Which of the crystals that contain magnesium had the wanted minimum direct gap

Among 11 crystals that contain magnesium, one was sought with a minimum direct gap of 1.3 eV, within 0.1 eV. The PW91 calculations, run in SIESTA, took one candidate at a time. All crystal structures had been relaxed beforehand using PBE.

The known mean atomic mass of the candidates is shown in the following table.

| candidate | mean atomic mass (u) |
|---|---|
| MgZn2SeS2 (P3m1) | 49.69 |
| Lu2MgSe4 (spinel) | 98.59 |
| MgSc2Si2O8 (P-3c1) | 22.95 |
| MgZn2O3 (Imm2) | 33.84 |
| MgZnSn2O6 (Cm) | 42.31 |
| Y2MgSe4 (spinel) | 74.00 |
| MgIn2Se4 (spinel) | 81.40 |
| MgSc2Se4 (spinel) | 61.44 |
| Mg5ZnO6 (C2/m) | 23.57 |
| Mg2SiSnN4 (I-4) | 31.43 |
| MgSc6HfO12 (C2) | 33.23 |

Among crystals that contain magnesium, a higher mean atomic mass had mostly gone together with a smaller minimum direct gap in earlier results. The search made use of this.

First came Mg5ZnO6, and its minimum direct gap turned out to be 3.8 eV. Since the value was above the target, Y2MgSe4 was tried next, with a higher mean atomic mass of 74.00 u. The result was 1.3 eV. This was the crystal in question, since its value lay within the tolerance of the target.